Here we look for a crystal with a Debye temperature of 549 K, within 20 K, among 12 crystals that contain carbon. One candidate at a time is calculated with MACE-MPA-0 using MACE. Before we start, let's look at the volume per atom of each candidate, as found in earlier calculations.

```json
[
  {"candidate": "Hf4NbAlC6", "structure": "C2", "volume per atom (Å³)": 12.066},
  {"candidate": "Mn6Hg2CN", "structure": "P4/mmm", "volume per atom (Å³)": 12.874},
  {"candidate": "ThC", "structure": "rock salt", "volume per atom (Å³)": 19.060},
  {"candidate": "GeC2O6", "structure": "C2", "volume per atom (Å³)": 9.613},
  {"candidate": "V4GeSnC4", "structure": "P3m1", "volume per atom (Å³)": 13.389},
  {"candidate": "ZrVC2", "structure": "R3m", "volume per atom (Å³)": 13.847},
  {"candidate": "Ta2W2C3N", "structure": "Fmm2", "volume per atom (Å³)": 10.741},
  {"candidate": "Zr2VCN2", "structure": "I4mm", "volume per atom (Å³)": 11.633},
  {"candidate": "HfTi2C3", "structure": "I4/mmm", "volume per atom (Å³)": 11.125},
  {"candidate": "Ta3Nb3C2S4", "structure": "P-3m1", "volume per atom (Å³)": 14.528},
  {"candidate": "Nb4WC2N3", "structure": "P-6m2", "volume per atom (Å³)": 10.936},
  {"candidate": "Ti2Cr2CN3", "structure": "Cmmm", "volume per atom (Å³)": 8.746}
]
```

Earlier results for crystals that contain carbon show that those with a larger volume per atom mostly have a lower Debye temperature. We can use this to guide the choice.

The first candidate is Ti2Cr2CN3, and its Debye temperature comes out as 707 K. The value lies above the target. A crystal with a larger volume per atom is therefore next: HfTi2C3, whose volume per atom is 11.125 Å³. It gives 734 K. Contrary to expectation, HfTi2C3 moved the result away from the target. The volume per atom alone does not decide the outcome, and the search goes on. Because the result is too high, we choose ZrVC2, whose volume per atom of 13.847 Å³ is larger. Its result is 450 K. From the last two results, a linear estimate points to a volume per atom of roughly 12.898 Å³. We try Mn6Hg2CN, whose volume per atom of 12.874 Å³ is nearest, and obtain 388 K. This time the rule of thumb did not hold: Mn6Hg2CN took us further from the target. Clearly the volume per atom is not the only factor, so we go on. Because the result is too low, we choose Zr2VCN2, whose volume per atom of 11.633 Å³ is smaller. Its result is 662 K. A straight line through the last two results puts the target at a volume per atom of about 12.145 Å³. Among the crystals left, Hf4NbAlC6 comes nearest (12.066 Å³), and it gives 561 K. This is the crystal we were looking for, so the search is finished.